We ask at which strain along [100] under uniaxial stress the volume per atom of Sr3LaTaAl3O12 (Amm2) reaches 11.50 Å³, within 0.01 Å³, and answer this with PBEsol calculations in VASP. Runs are available at -1.6, -0.8, 0, +0.8 and +1.6 % and at no other settings.

A first run at 0 % returns 11.41 Å³. The value so far is too low. Since stretching a crystal usually gives it more volume, the next run moved to +0.8 %, which gave 11.46 Å³. From a straight line through the last pair of results, the target should be reached near +1.44 %. The nearest setting available to us is +1.6 %, and it yields 11.50 Å³. This meets the target of 11.50 Å³ within the tolerance, which concludes the search.